# Basal-plane product of resistivity and mean free path across crystals of space group I-4m2 that contain aluminium

The question is which of 11 crystals of space group I-4m2 that contain aluminium has a basal-plane product of resistivity and mean free path of 19.0 ×10⁻¹⁶ Ω m², within 0.4 ×10⁻¹⁶ Ω m². I calculated the basal-plane product of resistivity and mean free path for one candidate at a time, with PBEsol in VASP. I looked up the volume per atom for each candidate in earlier calculations. The table below lists them.

```
candidate  volume per atom (Å³)
TiAlAgRu                   14.8
AlCoNiRu                   11.9
TiAl2Ag                    16.0
AlCoNiRh                   11.9
AlCu2Pt                    12.9
TiNbAl2                    16.2
AlCoNiCu                   11.2
TiAl2Ir                    14.5
BaMgAl3                    24.4
AlCuAu2                    14.9
AlCuPt2                    13.9
```

Earlier results for crystals of space group I-4m2 that contain aluminium show that those with a larger volume per atom mostly have a larger basal-plane product of resistivity and mean free path. I used that to choose among the candidates.

AlCoNiRh came first. Its basal-plane product of resistivity and mean free path is 8.3 ×10⁻¹⁶ Ω m². Too low, so I picked TiNbAl2, whose volume per atom is larger at 16.2 Å³. Its result is 15.6 ×10⁻¹⁶ Ω m². This falls short. BaMgAl3 has a larger volume per atom, 24.4 Å³, so I tried it next. It gives 19.0 ×10⁻¹⁶ Ω m². That settles it, after three runs in total.